A target lattice parameter a for ZnAlAsSe (R3m) and the share of As replaced by Sb that yields it

We vary the share of As replaced by Sb for ZnAlAsSe (R3m). The goal is a lattice parameter a of 4.0879 Å, within 0.0100 Å. The calculations use HSE06 in the unnamed code. Settings in between cannot be run. The allowed settings are 0, 33.3, 66.7 and 100 %.

The first run is at 66.7 %. It gives 4.1615 Å.

This value is too high. One run does not show which way to go. So we make a second run at 100 %. It gives 4.2324 Å.

A linear estimate from the last two runs points to about 32 %. We take the nearest setting, 33.3 %. The result is 4.0912 Å.

This value is close enough to the target. No further runs are needed.